Runs with PBEsol in VASP 6.6.1 search for the biaxial strain in the (100) plane that brings the Fermi velocity of ZrHfN2 (P4/mmm) to 10.11 ×10⁵ m/s, within 0.02 ×10⁵ m/s. The available settings are 0, +1, +2 and +3 %, and nothing in between can be run.

Run one: +1 %, giving 10.25 ×10⁵ m/s.

The value exceeds the target. To find the direction, a second run is made at +3 %. Result: 10.02 ×10⁵ m/s.

A straight line through the last two runs reaches the target near +2.2 %. The nearest available setting is +2 %, which gives 10.12 ×10⁵ m/s.

Close enough to 10.11 ×10⁵ m/s. The search stops after three runs.